**Selecting a crystal by band gap from among crystals that contain bismuth**

The aim is to find, among 11 crystals that contain bismuth, one with a band gap of 0.741 eV within 0.100 eV. Candidates are calculated one by one using HSE06@PBE in GPAW. These calculations start from structures that had already been relaxed with r2SCAN+D3(BJ). Each candidate's mean atomic mass has already been determined and is shown in the following table.

```
candidate    structure  mean atomic mass (u)
Bi2Te3            R-3m                 160.2
AgBiPCl            R3m                  95.8
Hg3Bi2S2Cl8       C2/m                  91.2
Bi2S3             R-3m                 102.8
BiS2              C2/m                  91.0
Bi2Se3            R-3m                 131.0
AgBiP2Se6          R-3                  85.3
Bi4S4ICl3           Pm                  99.8
Bi2Sb2Te5Se         Pm                 137.8
Bi2O3            Fd-3m                  93.2
Bi2S3             C2/m                 102.8
```

For crystals that contain bismuth, earlier calculations indicate that a smaller band gap mostly accompanies a higher mean atomic mass. The candidates are ranked accordingly. First, Hg3Bi2S2Cl8 is calculated, giving 4.032 eV. Too high. The next choice is Bi2Te3, whose mean atomic mass of 160.2 u is higher, and it yields 0.759 eV. This is the crystal the search was looking for, so it ends here.